# Screening films that contain chromium by surface energy

Which of the 10 films that contain chromium reaches a surface energy of 2.367 J/m², within 0.060 J/m², follows from calculations with MACE-MPA-0 in MACE, run for one candidate at a time.

The following table gives the mean nearest-neighbour distance of each candidate from earlier calculations.

| candidate | crystal structure | film | mean nearest-neighbour distance (Å) |
|---|---|---|---|
| CrMo3C2N2(11-20) | P-3m1 | 4.2 Å | 2.0070 |
| VCrPt4(100) | C2/m | 16.8 Å | 2.6937 |
| Nb2CrFe(110) | P4/mmm | 6.5 Å | 2.6087 |
| CrAu4(110) | I4/m | 9.2 Å | 2.8039 |
| TiCrCN(11-20) | R3m | 5.9 Å | 1.9299 |
| TiCr2Si6(001) | C222 | 12.7 Å | 2.4684 |
| Cr2AlCo(110) | F-43m | 6.1 Å | 2.4226 |
| Nb2Cr2CN(110) | P4mm | 4.3 Å | 2.0019 |
| TiCrSe2(10-10) | P-3m1 | 6.4 Å | 2.5759 |
| Cr2MoGe6(001) | C222 | 20.0 Å | 2.6157 |

In earlier results for films that contain chromium, the surface energy is mostly lower when the mean nearest-neighbour distance is larger. The candidates are chosen with this in mind. A calculation for CrMo3C2N2(11-20), the first candidate, gives a surface energy of 2.124 J/m². The result falls short of the target. The search moves to a smaller mean nearest-neighbour distance and takes TiCrCN(11-20) (1.9299 Å), which gives 2.329 J/m². This crystal meets the target of 2.367 J/m², so no further candidate follows.